The aim here is to find which of 11 crystals that contain sulfur has a minimum direct gap of 0.57 eV within 0.05 eV, calculating the minimum direct gap with rev-vdW-DF2 in VASP for one candidate at a time. The following table gathers the volume per atom of the candidates, taken from earlier calculations.

```
candidate           volume per atom (Å³)
Sn6Se5S (Amm2)                     26.41
Ga2TeS (R3m)                       26.24
GeSn3Se4S4 (P-3m1)                 23.71
AlSiS (R-3m)                       21.53
GaIn3S4 (P3m1)                     25.33
W2SeS3 (P3m1)                      18.29
MnBiS3 (C2/m)                      21.65
ZrTiS4 (P3m1)                      20.99
In8Te2Se3S3 (Cm)                   30.30
Sn8TeSe5S2 (Pm)                    27.28
In6Se5S (Cm)                       29.35
```

The choice of candidates was guided by a trend seen earlier for crystals that contain sulfur: where the volume per atom is larger, the minimum direct gap is mostly smaller.

1. The search begins with W2SeS3, which gives a minimum direct gap of 1.40 eV.
2. To bring the value down, the search moves to a larger volume per atom and takes GaIn3S4 (25.33 Å³), which gives 0.65 eV.
3. From a straight line through the last two results, the target should lie at a volume per atom of about 26.08 Å³. Among the remaining crystals, Ga2TeS, at 26.24 Å³, is closest and gives 0.59 eV.

This is the crystal the search was looking for, so no further candidates were examined.